In this exercise we ask at which biaxial strain in the (001) plane the volume per atom of YSc4InN6 (Amm2) reaches 14.562 Å³, within 0.030 Å³. We answer the question with MACE-MPA-0 calculations in MACE. For this task, the runs have been set up at -2.4, -1.2, 0, +1.2 and +2.4 % and at no other settings.

The first calculation, at 0 %, yields 14.291 Å³.

Since the value is too low and stretching a crystal usually gives it more volume, there is no need to test settings on the other side. The next run, at +1.2 %, produces 14.429 Å³.

The linear estimate based on the last two runs is about +2.4 %. Since +2.4 % is the nearest setting we have, we run there and find 14.561 Å³.

The result is within the accepted tolerance, so we can stop.